Tuning the lattice parameter a of LaTl (CsCl type) through the share of Tl replaced by Zn

This study searches for the share of Tl replaced by Zn that brings the lattice parameter a of LaTl (CsCl type) to 3.84 Å, to within 0.01 Å, using r2SCAN calculations in VASP. Only the settings 0, 33.3, 66.7 and 100 % were available for the runs.

A first calculation at 0 % returns 3.97 Å.

The opening run sat at one end of the available settings, and the value it produced was too high. The remaining candidates all lie on one side, so 66.7 % comes next. Its result is 3.84 Å. This is within the tolerance of the target, so the search ends here.